Which of 11 crystals of space group P3m1 that contain selenium has a minimum direct gap of 0.167 eV, within 0.040 eV? To find out, the minimum direct gap is calculated for one candidate at a time with PBE in Quantum ESPRESSO. The structures used here were not relaxed with the same method but had been relaxed beforehand with PBEsol. The mean atomic mass is already known for every candidate, and the table below lists it.

| candidate | mean atomic mass (u) |
|---|---|
| Zn4TeSe3 | 78 |
| Zn2Cd4SeS5 | 68 |
| Cd3TeSe2 | 104 |
| Cd3SeS2 | 80 |
| Zn2CdHgSe4 | 95 |
| MgCd2Se3 | 81 |
| ZnCdSe2 | 84 |
| ZnCd2Te2Se | 104 |
| ZnBeSe2 | 58 |
| BeCdTeSe | 82 |
| Zn2Sn2SeS3 | 68 |

Since earlier results for crystals of space group P3m1 that contain selenium show that a higher mean atomic mass mostly goes with a smaller minimum direct gap, the mean atomic mass of each candidate serves as a guide in choosing which one to try.

1. For the first candidate, ZnCdSe2, the minimum direct gap is found to be 0.743 eV.
2. Being above the target, the result points toward a higher mean atomic mass, so we calculate Zn2CdHgSe4 (95 u) and find 0.172 eV.

With that, the search is over, since this crystal matches the target within the tolerance after two runs.